One at a time, candidates from 14 antimony-doped crystals are calculated with PBEsol in GPAW until one shows a maximum gap near the Fermi level of 0.21 eV, within 0.05 eV.

For each candidate the distance to the site's neighbours is already known from earlier work of this kind and appears in the table that follows.

```
candidate  crystal structure                                                                defect  mean distance to neighbours (Å)
NaS                 P6_3/mmc    Sb-doped, +1% biaxial strain in the (0001) plane, cell of 32 atoms                             2.50
BAs              zinc blende                                            Sb-doped, cell of 32 atoms                             2.20
Al5AsP4                I-4m2                                            Sb-doped, cell of 30 atoms                             2.59
CdAs2                 I4_122                                            Sb-doped, cell of 24 atoms                             2.73
HfSiC2                  P3m1                                            Sb-doped, cell of 32 atoms                             2.14
W3Se5S                     –                                     Sb-doped, sheet, cell of 36 atoms                             2.76
SiGe2                   P3m1                                            Sb-doped, cell of 36 atoms                             2.64
CaH2                    Pnma                                            Sb-doped, cell of 24 atoms                             2.48
Si5Ge                  I-4m2                                            Sb-doped, cell of 30 atoms                             2.59
GeC3O8                    C2                                            Sb-doped, cell of 24 atoms                             2.02
GeTe                     R3m                                            Sb-doped, cell of 32 atoms                             2.88
SiGeO4                  Cmmm                                            Sb-doped, cell of 24 atoms                             2.03
Si7Ge3                   R3m                                            Sb-doped, cell of 30 atoms                             2.59
CdHgSeS                  R3m  Sb-doped, −1.5% biaxial strain in the (0001) plane, cell of 28 atoms                             2.68
```

Earlier results for antimony-doped crystals show that those with a larger distance to the site's neighbours mostly have a smaller maximum gap near the Fermi level. This relation guides the choice among the candidates. For Sb-doped Si7Ge3, the first candidate, the calculated maximum gap near the Fermi level is 0.31 eV. The value exceeds the target, so the search moves to a larger distance to the site's neighbours, taking Sb-doped SiGe2 (2.64 Å). Its result is 0.32 eV. With Sb-doped SiGe2, the value moved away from the target instead of toward it. Evidently the distance to the site's neighbours is not the only factor, and the search goes on. Since the value is too high, Sb-doped CdAs2 is chosen next for its larger distance to the site's neighbours of 2.73 Å. It yields 0.23 eV. It is thus the crystal that was looked for.